The search asks which of 9 crystals of space group R-3m that contain sulfur has a minimum direct gap of 0.60 eV, within 0.07 eV. The minimum direct gap is calculated with PBE+D3(BJ) in VASP 6.6.1, one candidate at a time. For every candidate, the mean atomic mass is known in advance and is listed in the following table.

```
candidate   mean atomic mass (u)
Bi2SO2                      96.4
Bi2S3                      102.8
Sb2S3                       67.9
In2S3                       65.2
ZnGa2S4                     47.6
Y2Te2S                      93.0
As2S3                       49.2
MgAl2S4                     29.5
MgAl2Se2S2                  42.9
```

In earlier results for crystals of space group R-3m that contain sulfur, a smaller minimum direct gap mostly appears together with a higher mean atomic mass, and the search used this relation to decide which candidates to calculate.

The first candidate is MgAl2S4, which gives 2.21 eV.

Since the value lies above the target, the search moves to a higher mean atomic mass and takes Y2Te2S (93.0 u), which yields 0.75 eV.

According to a linear estimate based on the last two results, a mean atomic mass of about 99.5 u should meet the target. Of the remaining candidates, Bi2SO2 lies closest at 96.4 u, and the calculation returns 1.72 eV.

Contrary to the rule of thumb, Bi2SO2 took the value further from the target. The mean atomic mass evidently does not decide the outcome by itself, and the search goes on. Being above the target, this calls for a higher mean atomic mass. The next candidate is therefore Bi2S3, whose mean atomic mass of 102.8 u leads to 0.57 eV.

This crystal is therefore the one the search was looking for, found after four runs.